**Screening of crystals of four elements for a target Fermi velocity**

This section describes a search among 10 crystals of four elements for a Fermi velocity of 8.57 ×10⁵ m/s (tolerance 0.20 ×10⁵ m/s). Candidates were calculated sequentially with rev-vdW-DF2 in CP2K. The atomic positions and cell parameters used were those obtained from a previous PBE relaxation. Known values of mean atomic mass for the candidates are collected in the table below.

```
candidate  structure  mean atomic mass (u)
HfVCN            R3m                    64
InAuPtSn       F-43m                   156
NbMoCN        P4/mmm                    54
ZrNbCN        P4/mmm                    53
TiNbAlRu       F-43m                    67
TiNbCN        P4/mmm                    42
HfNbCN        P4/mmm                    74
ZrHfCN           R3m                    74
HfTiCN           R3m                    63
CuAuPtSn       F-43m                   144
```

Among crystals of four elements, a higher mean atomic mass has in earlier results mostly gone with a higher Fermi velocity. The selection of candidates was guided accordingly.

Starting with HfVCN, the calculated Fermi velocity is 3.88 ×10⁵ m/s. Since the result is too low, a candidate with a higher mean atomic mass was selected, namely InAuPtSn (156 u), which gives 8.52 ×10⁵ m/s. This crystal meets the requirement, and no further candidates were examined.